The share of Nb replaced by Ti at which ZrNb3B8 (P6/mmm) reaches a given lattice parameter c

The question here is what share of Nb replaced by Ti brings the lattice parameter c of ZrNb3B8 (P6/mmm) to 3.355 Å, within 0.002 Å. Runs with r2SCAN in VASP are used to find it. The settings covered by the runs are 0, 33.3, 66.7 and 100 %. No other settings can be checked with this data.

A first run is made at 66.7 %. It gives 3.338 Å. Since the value is too low and the direction is not yet known, a second run is made at 33.3 %. The result is 3.356 Å. This meets the target of 3.355 Å within the tolerance. The search took two runs in total.